We search 12 crystals that contain cadmium for a longitudinal speed of sound of 5.967 km/s, with a tolerance of 0.060 km/s, calculating one candidate at a time with MACE-MPA-0 in MACE. We already know the mean atomic mass of all the candidates. The values are listed below.

```
candidate         structure  mean atomic mass (u)
MgCd2SeS2              P3m1                 65.37
MgZnCd2S2O2            Amm2                 51.33
CaCdHg6S8             P-42m                100.78
Cd2Cu2Ag2GeSnSe8         C2                 86.92
Ca2CdC3N6              C2/m                 26.05
Mn2CdFe4Ge             R-3m                 64.79
Zn2Cd2HgS5              R3m                 71.65
MgZnCd2O4              Amm2                 47.31
Mg2ZnCdSeS3            Amm2                 50.19
MgZn3Cd2S6             P31m                 53.14
CaCdAsCl              P-6m2                 65.72
GaCd2CuSe4               Cm                 84.25
```

To guide the choice, we rely on earlier results for crystals that contain cadmium: where the mean atomic mass is higher, the longitudinal speed of sound is mostly lower. Our first candidate, MgZnCd2S2O2, gives 4.768 km/s. Too low. A lower mean atomic mass should help, so MgZnCd2O4 is next, with a mean atomic mass of 47.31 u. It gives 4.988 km/s. To bring the value up, we pick a crystal with a lower mean atomic mass: Ca2CdC3N6, at 26.05 u. This gives 5.987 km/s. As this falls within the tolerance, the search ends with this crystal, after three runs in total.